Among 16 crystals that contain silver, one with an elastic constant C11 of 287.9 GPa (tolerance 7.0 GPa) is sought. The elastic constant C11 is calculated candidate by candidate using PET-OMAD-S in UPET.

Previously calculated values of the formation energy are as follows for each candidate.

```
candidate    structure  formation energy (eV/atom)
CdAg         CsCl type                       -0.07
InAg3Au            R3m                        0.02
GaAgPtRu         F-43m                        0.00
LiAg7            Fm-3m                       -0.06
In2Ag3Au3        P-6m2                       -0.10
AgAu3       Cu3Au type                       -0.04
Ag3Sn       Cu3Au type                       -0.03
Ag3Au       Cu3Au type                       -0.04
MgZnAg2        Heusler                       -0.17
Li2InAg        Heusler                       -0.26
AlAg2Pt2As        P4mm                       -0.23
TiAgPtRu         F-43m                       -0.20
AgMo3       Cu3Au type                        0.42
Na2InAgP2        P-4m2                       -0.25
BaMgAgGe2        I-4m2                       -0.45
CdAg2GeSe4       I-42m                       -0.26
```

Among crystals that contain silver, a higher formation energy has mostly gone with a higher elastic constant C11 in earlier results. The search uses this to pick the next candidate.

The search starts with TiAgPtRu, which gives 206.5 GPa. The value is below the target. The next candidate has a higher formation energy: GaAgPtRu, at 0.00 eV/atom, which gives 232.7 GPa. A straight line through the last two results puts the target at a formation energy of about 0.42 eV/atom. Of the candidates left, AgMo3 comes nearest (0.42 eV/atom), and it gives 283.0 GPa. This is the crystal being sought, so the search ends here.